### Identifying a crystal with a specified band gap among crystals that contain cadmium

A search was undertaken among 12 crystals that contain cadmium for a band gap of 2.5 eV, within 0.1 eV. Candidates are treated individually, with PBE in VASP. The search can draw on the mean atomic mass, which is known for each candidate and listed below.

| candidate | mean atomic mass (u) |
|---|---|
| Cd2B2O5 (P-1) | 36 |
| InCd (WC type) | 114 |
| MgCdS2 (R-3m) | 50 |
| CaZnCd2O4 (P1) | 49 |
| Zn3Cd2Se2S3 (R3m) | 68 |
| Cd2BiCl (R3m) | 117 |
| Cd2SiO4 (I-42d) | 45 |
| CdF2 (rutile) | 50 |
| MgCd2Ag3 (P-3m1) | 95 |
| CdNiAu3Se4 (P-43m) | 120 |
| Cd4TeSe3 (Amm2) | 102 |
| MgCd5Te3S3 (Pm) | 89 |

For crystals that contain cadmium, a higher mean atomic mass has mostly been accompanied by a smaller band gap in earlier results. This relation is used to direct the search.

The first candidate is Zn3Cd2Se2S3, whose band gap comes out as 0.7 eV. The last result is too low, so a crystal with a lower mean atomic mass was taken next: Cd2B2O5, with a mean atomic mass of 36 u. It gave 2.5 eV. This identifies the crystal sought, and no further candidates need to be examined.